The task is to find the biaxial strain in the (001) plane at which Si3CO8 (C2) has a density of 2.689 g/cm³, within 0.007 g/cm³, using PBEsol in GPAW. Calculations are available only at the following settings: -1.5, -0.75, 0, +0.75 and +1.5 %.

At -1.5 %, the first run yields 2.724 g/cm³.

It is known that stretching a crystal usually lowers its density. As the value is too high, the search moves to 0 % and obtains 2.653 g/cm³.

A straight line through the two latest runs gives about -0.76 %. Rounded to the nearest setting, -0.75 %, the run yields 2.688 g/cm³.

This is within the tolerance, which ends the search after three runs.